## Tuning the pressure to reach a chosen lattice parameter c in Ti4IrW3Si8 (Pm)

Take Ti4IrW3Si8 (Pm). We change its pressure until the lattice parameter c is 9.5201 Å, within 0.0060 Å. The calculations are LDA, done in SIESTA 5.4.2. There are runs at 0, 4, 8 and 12 GPa. Those are the only settings we can use.

We start at 12 GPa. The result is 9.4014 Å.

The value came out too low. What we know is that pressure usually shortens the lattice parameters. So 4 GPa is the sensible next step. It gives 9.4787 Å.

From a straight line through the last two runs, the target sits at roughly -0.3 GPa. Running at 0 GPa, the closest option, gives 9.5207 Å.

This meets the target 9.5201 Å within the tolerance. No more runs are needed.

Below is the full list of runs. Each row is one run, in the order it was made.

| pressure (GPa) | c (Å) |
|---|---|
| 12 | 9.4014 |
| 4 | 9.4787 |
| 0 | 9.5207 |